Which of 12 crystals that contain iron has a volume per atom of 8.167 Å³, within 0.400 Å³? To answer this, we calculate the volume per atom of one candidate after another with PBEsol in VASP. We have at our disposal the mean atomic mass of each candidate, listed in the table below.

```
candidate          mean atomic mass (u)
Fe3Co (Immm)                         57
Fe2Mo2N (P4/mmm)                     64
Fe2NiPdB2 (Cm)                       50
CdFeSeS (Cm)                         70
CrFe (P4/nmm)                        54
FePt3 (P4/mmm)                      160
AlFePdRh (Pmmm)                      73
InFeH2Se4 (Pm)                       61
NdFeNi4 (P-6m2)                      72
Mn2Fe2CoNi (P4mm)                    57
Be2Fe (P6_3/mmc)                     25
BaSc2FeO6 (R-3)                      38
```

For crystals that contain iron, earlier results indicate that the volume per atom is mostly larger where the mean atomic mass is higher. The choice of candidate is guided accordingly.

The first candidate is Fe2Mo2N. Its volume per atom comes out as 11.352 Å³. The value lies above the target, which points to a crystal with a lower mean atomic mass. For BaSc2FeO6, with 38 u, the result is 13.006 Å³. The rule of thumb fails for BaSc2FeO6, whose result lies further from the target. Other factors besides the mean atomic mass must play a part. We continue the search. Since the value is too high, the next candidate should have a lower mean atomic mass. We choose Be2Fe (25 u), which gives 8.296 Å³. This meets the requirement, and the search is complete after three runs.